**Tuning Sc3Co2Ge3 (Cmcm) to a wanted in-plane stress by varying the biaxial strain in the (001) plane**

At what biaxial strain in the (001) plane does Sc3Co2Ge3 (Cmcm) reach an in-plane stress of -4.794 GPa, to within 0.400 GPa? Calculations with PBEsol in Quantum ESPRESSO 7.5 can settle this. The settings available are -2, -1, +1 and +2 %. No other values can be run.

A first calculation at +1 % comes out at 2.197 GPa.

The value so far is too high. Since more stretching needs more tensile stress, the next setting to try is -1 %, and that gives -2.225 GPa.

From the last two results, a straight line hits the target at roughly -2.2 %. The nearest setting, -2 %, gives -4.533 GPa.

That meets the target within the tolerance, and the search ends here.